This search looks for the share of Se replaced by Te that gives Se (P3_121) a mean nearest-neighbour distance of 2.3935 Å, within 0.0200 Å. Each run is a calculation with r2SCAN+D3(BJ) in GPAW. Runs were possible at a fixed set of values, namely 0, 33.3, 66.7, 83.3 and 100 %.

At 100 %, the first calculation yields 2.8423 Å. Starting at one end of the range gave a value above the target. The search can now only go in one direction. It continues with 66.7 %. The result there is 2.6352 Å. Drawing a straight line through the last two results points to about 28 %. The closest setting we can use is 33.3 %. It gives 2.4849 Å. A linear estimate from the last two runs puts the target near 13 %. We run at 0 %, the nearest setting. The result is 2.3849 Å. It lies within the tolerance of the target. No further run is needed.

For reference, the following table collects each run from the text in its original order.

| share replaced (%) | mean nearest-neighbour distance (Å) |
|---|---|
| 100 | 2.8423 |
| 66.7 | 2.6352 |
| 33.3 | 2.4849 |
| 0 | 2.3849 |